# The strain along [100] under uniaxial stress at which In2Si2O7 (C2/m) reaches a target band gap

For In2Si2O7 (C2/m), we search for the strain along [100] under uniaxial stress that brings the band gap to 2.825 eV. A result within 0.002 eV counts as a match. The method is LDA, and the program is Quantum ESPRESSO. The relaxation of the structures was done beforehand, with PBEsol. Only the following settings are possible for the runs: -2.4, -1.2, 0, +1.2 and +2.4 %.

At 0 %, the first run gives 2.816 eV.
That is too low. To find out which way to go, we make a second run at −1.2 %. The result is 2.826 eV.
This is within the tolerance, and the search is finished.
An interpolation between the runs puts the exact value of 2.825 eV at about −1.08 %.